Reaching a chosen minimum direct gap in AlN (wurtzite) by adjusting biaxial strain in the (0001) plane

For AlN (wurtzite), we search for the biaxial strain in the (0001) plane that yields a minimum direct gap of 5.58 eV, allowing a deviation of 0.04 eV. Each trial is a calculation with HSE06 in VASP 6.6.1. Before these calculations, the crystal structures had been relaxed with a different method, namely PBE. In answering it, we can draw only on calculations at -2, -1, 0, +1 and +2 %, the settings at which runs are possible.

Starting at 0 %, we obtain 5.38 eV.

So far the value is below the target. To learn which way to go, we make a second run at −2 %, and it returns 5.75 eV.

Drawing a straight line through the two latest results, we expect the target near −1.1 %. We therefore run at −1 %, the closest setting available, and obtain 5.59 eV.

With this result inside the tolerance, the search stops, having taken three runs in total.